### Which share of Hg replaced by Mg gives CdHg3Te3S (Pmm2) the wanted transverse speed of sound

I want to know at which share of Hg replaced by Mg the transverse speed of sound of CdHg3Te3S (Pmm2) reaches 1.52 km/s, within 0.03 km/s. I answer this with MACE-MPA-0 calculations in MACE. The available runs cover 0, 33.3, 66.7 and 100 % and nothing in between.

I start at 100 % and get 1.92 km/s. My first run used a setting at one end of the available range, and the value came out too high. That left only the settings on one side. I ran 66.7 % next, and it gave 1.69 km/s. A straight line through the last two runs reaches the target at about 42 %. The nearest setting available is 33.3 %, which gives 1.53 km/s. That is close enough, so no further runs were needed.